The target is a lattice parameter c of 11.3982 Å for Al2PN (P3m1), within 0.0200 Å, and the variable to adjust is the pressure. Each run was a calculation with r2SCAN in VASP 6.6.1. The calculations were limited to the settings 0, 5, 10, 15 and 20 GPa. Any answer therefore refers to one of these values rather than to a point in between.

The search began with a run at 10 GPa, giving 11.1932 Å. It is known that pressure usually shortens the lattice parameters. As the result up to this point was too low, this pointed towards 5 GPa, which gave 11.2922 Å. The last two runs, joined by a straight line, point to about -0.4 GPa. At 0 GPa, the closest setting to that, the value is 11.4077 Å. The result is within the tolerance of the target, so the search finished after three runs.